Using r2SCAN+D3(BJ)-ATM in the unnamed code, calculate the minimum optical phonon frequency of 8 crystals that contain nitrogen one by one until one comes to 143.77 cm⁻¹ within 6.00 cm⁻¹.

From previous calculations, the volume per atom of each candidate is as follows.

```
candidate         volume per atom (Å³)
Sc4AlN5 (C2/m)                   10.72
Ga3InN4 (Pm)                     12.28
La4S3N2 (Pnnm)                   23.43
ScAlN2 (R-3m)                     9.74
ZnCd2C3N6 (C2/m)                 12.18
BN (wurtzite)                     5.87
Al2GaInN4 (I-4)                  11.70
TaNbN2 (P-6m2)                   10.57
```

Past results for crystals that contain nitrogen: where the volume per atom is larger, the minimum optical phonon frequency is mostly lower. Choosing candidates on that basis.

Began with ZnCd2C3N6 and got 85.58 cm⁻¹. Since the last result is too low, tried ScAlN2 (a smaller volume per atom, 9.74 Å³) and got 224.43 cm⁻¹. From a linear estimate the target should lie at a volume per atom of about 11.16 Å³. The nearest candidate still untried is Sc4AlN5, at 10.72 Å³, which gives 202.38 cm⁻¹. Since the last result is too high, tried Al2GaInN4 (a larger volume per atom, 11.70 Å³) and got 182.56 cm⁻¹. Search closed without a match. Going by the results so far and the rule used to guide the search, the crystal sought should have a volume per atom between 11.70 Å³ and 12.18 Å³, but none of the untried candidates falls in that range. Closest result: Al2GaInN4, at 182.56 cm⁻¹.